Finding the strain along [0001] under uniaxial stress that gives Si3N4 (P6_3/m) a wanted birefringence

Question: what strain along [0001] under uniaxial stress gives Si3N4 (P6_3/m) a birefringence of 0.006, within 0.001? Runs at several settings with PBEsol in VASP 6.6.1 answer it. Possible runs are restricted to the settings -2.4, -1.6, -0.8 and 0 %.

At 0 % the result is 0.019. First run: extreme setting, value too high. Only the settings on one side remain, so −0.8 % comes next. Result: 0.013. The linear estimate from the last two runs is about −1.73 %. The nearest setting that can be used is −1.6 %. It gives 0.007. Since this lies within the tolerance, the setting is accepted and the search ends.